### Finding a desired minimum direct gap among crystals that contain selenium

We look among 13 crystals that contain selenium for one with a minimum direct gap of 1.100 eV, within 0.070 eV. The minimum direct gap is calculated for one candidate at a time, with LDA (VWN) in FLEUR. We used structures relaxed with r2SCAN+D3(BJ). The table lists the mean atomic mass of each candidate, which is already known.

| candidate | mean atomic mass (u) |
|---|---|
| W4TeSe4S3 (P3m1) | 106.3 |
| GaSe (P-6m2) | 74.3 |
| Hf2Sn2SeS7 (P3m1) | 74.8 |
| Bi4Te4SeS (P2/m) | 145.7 |
| Al2SeS (R3m) | 41.2 |
| SiSe2 (Ibam) | 62.0 |
| AlSe (C2/m) | 53.0 |
| ZrSeS (P3m1) | 67.4 |
| InSe (P-6m2) | 96.9 |
| PtSnSe2S2 (P2/m) | 89.3 |
| Mo2SeS3 (P2_1/m) | 61.2 |
| Sb2Te2Se (R3m) | 115.5 |
| GaSe (C2/m) | 74.3 |

The choice follows a trend from earlier results for crystals that contain selenium: where the mean atomic mass is higher, the minimum direct gap is mostly smaller.

1. For AlSe, the first candidate, the minimum direct gap is 1.947 eV.
2. Since the value is too high, we try PtSnSe2S2. Its mean atomic mass of 89.3 u is higher. The result is 1.000 eV.
3. The last two results suggest, by a linear estimate, a mean atomic mass of about 85.5 u. Hf2Sn2SeS7 is closest among those left, at 74.8 u. It yields 1.135 eV.

It meets the target within the tolerance. The search ends after three runs.